### Which of the crystals that contain platinum meets a target formation energy

Here the question is which of 13 crystals that contain platinum reaches a formation energy of -0.83 eV/atom, within 0.06 eV/atom. We answer it by calculating one candidate after another with PBE+U in VASP 6.6.1. The table below lists the mean atomic mass of each candidate, which is already known.

```
candidate,structure,mean atomic mass (u)
Ca2GdPt3As3,I4_1md,116.4
Na3MnPtO4,Cmcm,42.6
LiFePtF6,P-31c,41.3
Mn4Fe3PtO12,P-1,38.7
EuPt2Ge2,P2_1/c,137.5
GdHoPt2Ge4,C2/m,125.4
Eu5Ga3Pt2,Cmcm,135.9
CaMn3PtO6,R-3c,45.1
Eu2In16NiPt6,Cmmm,134.8
LiNiPtF6,P4_2nm,41.6
Gd3Au7Pt4,Pnnm,187.9
MnPtO3,R-3,59.6
Eu2Pt6As3,I4_1/amd,154.5
```

Earlier results indicate that, within crystals that contain platinum, the formation energy is mostly higher where the mean atomic mass is higher. This trend guides the selection.

For the first candidate, Eu5Ga3Pt2, the calculation gives -0.61 eV/atom. Too high, so we pick a crystal with a lower mean atomic mass. The choice is Ca2GdPt3As3, at 116.4 u, which gives -1.07 eV/atom. A linear estimate calls for a mean atomic mass of about 126.6 u. The nearest candidate still untried is GdHoPt2Ge4, at 125.4 u, and its result is -0.84 eV/atom. This crystal fits the target of -0.83 eV/atom, and the search concludes after three runs in total.